**Pressure as a means of setting the volume per atom of Pd4SiGe (P-6m2)**

We seek the pressure at which the volume per atom of Pd4SiGe (P-6m2) equals 14.04 Å³ to within 0.03 Å³. The calculations use PBEsol as implemented in Quantum ESPRESSO 7.5. Runs are limited to 0, 3, 6 and 9 GPa, and no intermediate settings are available.

At 0 GPa, the starting point, the result is 14.26 Å³. So far the value is too high. It is known that pressure lowers the volume per atom. The search therefore moves to 3 GPa, which gives 14.04 Å³. The deviation from the target is now within the tolerance. In all, two runs were made.